Which biaxial strain in the (010) plane gives Zn2As2O7 (C2/m) the strain normal to the plane we want

What biaxial strain in the (010) plane puts the strain normal to the plane of Zn2As2O7 (C2/m) at -2.764 %? Within 0.300 % is good enough. We try settings one by one with PBEsol in VASP. Runs are possible at -2, -1, +1 and +2 %. That's the full list.

Start with -1 %. It comes out at 1.446 %. So far the value is too high. We know that a crystal that is stretched in a plane usually gets thinner across it. So the next setting is +1 %. It gives -1.339 %.

Draw a straight line through the last two runs. It hits the target at about +2.0 %. The nearest setting we can use is +2 %. There we get -2.598 %. That is inside the tolerance. We end the search after three runs.